# Finding the share of Hf replaced by Zr that gives HfO2 (P2_1/c) a chosen electronic permittivity

The question now is at which share of Hf replaced by Zr the electronic permittivity of HfO2 (P2_1/c) reaches 5.213, to within 0.020. I answer it with PBEsol calculations in the unnamed code. Keep in mind that the only settings I am able to compute are 0, 25, 50, 75 and 100 %.

The first run, at 100 %, gives 5.309. My first run used a setting at one end of the range, and the value came out too high. That leaves settings on one side only, so I try 75 % next, which gives 5.220. At 75 %, with 5.220, the target of 5.213 is met after two runs.